Goal: among 10 crystals with the zinc-blende structure, find one whose Debye temperature is 155.6 K, allowing 10.0 K either way. We run SevenNet-0 in SevenNet for one candidate at a time.

Here is the volume per atom of each candidate, taken from earlier calculations.

| candidate | volume per atom (Å³) |
|---|---|
| InBi | 40.2 |
| ScN | 14.7 |
| MgSe | 27.0 |
| InAs | 29.7 |
| GeSn | 30.0 |
| InP | 26.4 |
| InN | 16.2 |
| InSb | 36.5 |
| AlN | 10.6 |
| ZnTe | 29.6 |

For crystals with the zinc-blende structure, earlier results suggest that the volume per atom and the Debye temperature tend to move in opposite directions: a larger volume per atom mostly means a lower Debye temperature. That guides which candidate to try. First up is ZnTe, with a Debye temperature of 183.9 K. That is too high, so we pick a crystal with a larger volume per atom next: GeSn, whose volume per atom is 30.0 Å³. It gives 160.3 K. So this crystal matches within the tolerance, and the search stops here.